The aim is to find the shear strain between [001] and [100] at which ZnCu2GeSe4 (I-42m) has a mean nearest-neighbour distance of 2.3974 Å (within 0.0004 Å), using r2SCAN calculations carried out with the unnamed plane-wave code. Runs are restricted to 0, +1.8, +3.6 and +5.4 %.

A value of 2.4054 Å is obtained in the first run, at 0 %.

At the outermost setting the value already exceeded the target, which leaves settings on one side only. Of these, +1.8 % is run next, with a result of 2.4020 Å.

A straight line through the last two runs reaches the target at about +4.2 %. The nearest available setting is +3.6 %, which gives 2.3995 Å.

The linear estimate based on the last two runs is about +5.1 %. Running at the nearest available setting, +5.4 %, yields 2.3972 Å.

That is close enough to 2.3974 Å, and the search concludes after four runs.